## Which strain along [110] under uniaxial stress brings the volume per atom of SrB6 (Pm-3m) to a set value?

The task is to find the strain along [110] under uniaxial stress at which SrB6 (Pm-3m) has a volume per atom of 10.610 Å³, within 0.006 Å³. Calculations with vdW-DF-C09 in SIESTA 5.4.2 provide the answer. You can run the calculation only at -2.4, -1.6, -0.8 and 0 %.

Run one uses 0 % and returns 10.652 Å³. So far the result is too high. We know that stretching a crystal usually gives it more volume. This tells us which side to search, and the next run uses -1.6 %, which gives 10.574 Å³. A straight line through the last two runs reaches the target at about -0.86 %. The nearest available setting is -0.8 %, which gives 10.614 Å³. That meets the target within the tolerance. The search ends here, after three runs.